Question: at what pressure does the change in volume per atom of NbO2 (rutile) reach −1.664 %, within 0.100 %? I answered this with SevenNet-l3i5 calculations in SevenNet 0.13.0. The setting can only take the values 2, 4, 6 and 8 GPa.

I began at 6 GPa and got −2.399 %. Too low. With a single point the direction is unknown, so a second run at 8 GPa: −3.147 %. The last two runs, joined by a straight line, reach the target at roughly 4.0 GPa. At 4 GPa, the nearest possible setting, the result is −1.626 %. That is within the tolerance of the target, so the search stops here after three runs.